Using revPBE in VASP 6.6.1, candidates from 10 crystals of space group Pm-3m are calculated one after another until one has a density of 18.2 g/cm³, within 0.7 g/cm³.

The mean atomic mass of each candidate is already known:

```
candidate  mean atomic mass (u)
K                         39.10
Ta                       180.95
In                       114.82
Zn                        65.38
Li                         6.94
Re                       186.21
Ag                       107.87
Rh                       102.91
Mo                        95.95
Pt                       195.08
```

Among crystals of space group Pm-3m, a higher mean atomic mass has mostly gone with a higher density in earlier results, and the choice follows this.

Calculated first, In has a density of 6.2 g/cm³. The result falls short, so the search moves to a higher mean atomic mass: Re (186.21 u) yields 18.0 g/cm³. With this result the search is complete: this crystal meets 18.2 g/cm³.